The task is to determine at which strain along [0001] under uniaxial stress the minimum direct gap of GaBP2 (P3m1) comes to 0.866 eV within 0.010 eV. Each run is a WC calculation in Elk 10.4.9. We start from structures that had already been relaxed with PBE. Runs are available only at -2, -1, 0, +1 and +2 %, and no intermediate settings may be used.

The first run, at 0 %, gives 0.918 eV. We are above the target and do not yet know the direction to move in, so we calculate at +1 % as well and get 0.967 eV. A linear estimate from the last two points puts the target at roughly −1.1 %, so the next run is at −1 %, the nearest setting we can use. It yields 0.866 eV. Since this is close enough to the target of 0.866 eV, no further runs are needed.